Find the biaxial strain in the (100) plane that brings the mean nearest-neighbour distance of KZrCuS3 (Cmcm) to 2.5118 Å within 0.0010 Å. Calculations use PBE in VASP 6.6.1. We may carry out runs at -1, 0, +1 and +2 % and at no intermediate or additional settings.

The first run, at 0 %, gives 2.5043 Å. The value so far is too low. Since stretching a crystal usually moves its atoms apart, the next setting to try is +2 %, which gives 2.5191 Å. A straight line through the two latest results meets the target near +1.0 %, so the next run is at +1 %: 2.5117 Å. That is close enough to the target, so we stop here.

The table below lists every run described above, in the order in which it was carried out.

| strain (%) | mean nearest-neighbour distance (Å) |
|---|---|
| 0 | 2.5043 |
| 2 | 2.5191 |
| 1 | 2.5117 |